Using VASP at the r2SCAN level, I search for the pressure that brings the lattice parameter c of Ta2Nb3N5 (C2/m) to 7.8634 Å, with a tolerance of 0.0040 Å. Only the settings 0, 2, 4 and 8 GPa could be computed, so the answer has to be chosen from among them.

A first calculation at 0 GPa results in 7.8840 Å. At this point my result was too high. It is known that pressure usually shortens the lattice parameters, so the next setting I chose was 4 GPa, and it yielded 7.8390 Å. A linear estimate from the last two points gives about 1.8 GPa. I therefore run at 2 GPa, the nearest available setting, and get 7.8615 Å. This matches the target of 7.8634 Å within the tolerance, so I stopped the search after three runs.